This search looks for the biaxial strain in the (100) plane that gives ReW (Cmmm) a density of 20.390 g/cm³, within 0.040 g/cm³. All runs use r2SCAN in GPAW. The available settings are -2, -1, 0, +1 and +2 %. No others can be run.

Starting point: 0 %. Result: 20.015 g/cm³. Current value: too low. Since stretching a crystal usually lowers its density, the search moves toward −2 %. The run at −2 % gives 20.403 g/cm³. This is within the tolerance. The search ends here. By interpolation, the setting for exactly 20.390 g/cm³ is about −1.93 %.